Target volume per atom for W2MoS6O3 (Cmmm) through adjustment of the pressure

This section describes a search: at which pressure does the volume per atom of W2MoS6O3 (Cmmm) come to 22.832 Å³, within 0.070 Å³? The calculations were done with MACE-MPA-0, using MACE 0.3.16. Keep in mind that calculations can be run only at 0, 1, 2 and 3 GPa, so the answer has to be one of these settings.

The search begins at 0 GPa, with a result of 23.057 Å³.

The result so far is too high, and pressure lowers the volume per atom. On that basis the search continues with 1 GPa, which returns 22.689 Å³.

No setting reaches the target of 22.832 Å³ within the tolerance. The neighbouring settings 0 GPa and 1 GPa give results on either side of it, but neither is close enough. The closest is 1 GPa, with 22.689 Å³. A straight line between the two results reaches the target at about 0.6 GPa.